Problem: which of 13 crystals that contain lanthanum has a shear modulus of 30 GPa, within 3 GPa? The shear modulus is calculated with MACE-MPA-0 in MACE, one candidate at a time.

From earlier calculations, the formation energy of every candidate is known. The values are:

```
candidate    structure  formation energy (eV/atom)
La6LuSc           Pmm2                       0.047
La2SeO2          P-3m1                      -3.244
LaYSc2O6         Fm-3m                      -3.351
La4Te3SO4           Cm                      -2.557
K2La2Si3O10     I4/mmm                      -2.826
LaS          rock salt                      -2.180
LaGaInPd          Cmmm                      -0.720
LaGa5Co         P4/mmm                      -0.449
LaAgTeS         P2_1/c                      -1.289
LaSc2InO6           R3                      -3.045
LaTiAlPbO6    P4_2/mmc                      -2.914
La2MgPb       P6_3/mmc                      -0.166
LaCo2SiGe         I4mm                      -0.672
```

The choice is guided by earlier results for crystals that contain lanthanum: in these, a higher formation energy mostly comes with a lower shear modulus.

We start with K2La2Si3O10. The result is 73 GPa. The last result is too high, so the next candidate has a higher formation energy: LaGaInPd, with -0.720 eV/atom. It gives 29 GPa. The tolerance is met, and the search ends with this crystal.